Task: find the pressure that brings the density of In3Cu2 (C2/m) to 8.26 g/cm³ (tolerance 0.04 g/cm³). Method: PBEsol, program: the unnamed code. The calculations are restricted to the settings 0, 2.5, 5 and 7.5 GPa.

At 7.5 GPa, the first run yields 9.02 g/cm³. The value so far is too high. Since pressure raises the density, the next run uses 5 GPa. It gives 8.79 g/cm³. A straight line through the last two runs reaches the target at about -0.8 GPa. The nearest available setting is 0 GPa, which gives 8.27 g/cm³. The deviation from the target 8.26 g/cm³ is within the tolerance. The search ends here.